Dependence of the in-plane stress of Ti2Al2RhRu3 (P4/mmm) on biaxial strain in the (001) plane

Problem: find the biaxial strain in the (001) plane at which the in-plane stress of Ti2Al2RhRu3 (P4/mmm) reaches -8.277 GPa within 0.800 GPa. The in-plane stress is calculated with PET-OMAD-S in UPET 0.3.1. Runs can be performed at -2, -1, +1 and +2 %, and at no other setting.

The first run, at +2 %, gives 7.591 GPa. The current result is too high, and more stretching needs more tensile stress. The search therefore moves to -1 %. Result: -4.011 GPa. From the last two runs a linear estimate gives about -2.1 %, so the next run is at -2 %, the nearest setting to it. It returns -8.073 GPa. The deviation from -8.277 GPa is within the tolerance. The search is complete after three runs.

Every run from the preceding description appears in the table below, in sequence.

```
strain (%)  in-plane stress (GPa)
2                           7.591
-1                         -4.011
-2                         -8.073
```